Among 13 films that contain tin, we look for one with a surface energy of 1.34 J/m², within 0.04 J/m², calculating each candidate separately with PBEsol in VASP. The table lists the mean nearest-neighbour distance of each candidate, taken from earlier calculations.

| candidate | crystal structure | film | mean nearest-neighbour distance (Å) |
|---|---|---|---|
| Ru2SnSeS2(010) | Pc | 12.0 Å | 2.3388 |
| AgAu2Sn(11-20) | P-6m2 | 4.2 Å | 2.7095 |
| CuAg2Sn(100) | Pmn2_1 | 6.9 Å | 2.7827 |
| CdSnP2(110) | I-42d | 8.3 Å | 2.4944 |
| Cu2SnBi(11-20) | P-6m2 | 8.5 Å | 2.5965 |
| Tl2NiSnTe4(100) | I-42m | 4.2 Å | 2.7520 |
| GeSnO4(001) | I4_1/a | 10.7 Å | 1.8609 |
| SnSiO4(010) | Cmmm | 9.7 Å | 1.8490 |
| SnGeSiC(11-20) | R3m | 5.6 Å | 2.0491 |
| GeSn2Pb(11-20) | P3m1 | 9.0 Å | 2.8036 |
| TaSnS2(11-20) | P6_3/mmc | 8.2 Å | 2.5010 |
| PdSn4(110) | Ccce | 8.6 Å | 2.6904 |
| Li2AgSn2(001) | I4_1/amd | 14.9 Å | 2.7199 |

The choice here is guided by earlier results for films that contain tin: a larger mean nearest-neighbour distance mostly comes with a lower surface energy. First in line is PdSn4(110), with a calculated value of 0.67 J/m². Since the value is too low, we turn to SnGeSiC(11-20), with a smaller mean nearest-neighbour distance of 2.0491 Å. The result is 1.24 J/m². A linear estimate from the last two results places the target near a mean nearest-neighbour distance of 1.9366 Å. The closest remaining candidate is GeSnO4(001) (1.8609 Å), which yields 0.67 J/m². For GeSnO4(001), the result moved away from the target. This shows that the mean nearest-neighbour distance is not the whole story. The search goes on from here. To bring the value up, the search moves to a smaller mean nearest-neighbour distance. With 1.8490 Å, SnSiO4(010) is chosen, and it gives 1.35 J/m². This crystal meets the target within the tolerance, which ends the search after four runs.